Density of ScAl3 (Cu3Au type) as a function of pressure

Goal: find the pressure at which the density of ScAl3 (Cu3Au type) reaches 3.268 g/cm³, within 0.020 g/cm³. Calculations with PBEsol in GPAW. The grid of settings is fixed at 0, 4, 8 and 12 GPa, so every run has to use one of these.

Run 1: 0 GPa, result 3.090 g/cm³.
Current result: too low. Because pressure raises the density, 4 GPa is the setting to try next. The run gives 3.216 g/cm³.
Still short of the target. Further on, at 8 GPa: 3.330 g/cm³.
Result of the search: no setting fits. The neighbours 4 GPa and 8 GPa bracket 3.268 g/cm³, but both lie outside the tolerance. Closest is 4 GPa with 3.216 g/cm³. A straight line through both results crosses 3.268 g/cm³ at roughly 5.8 GPa.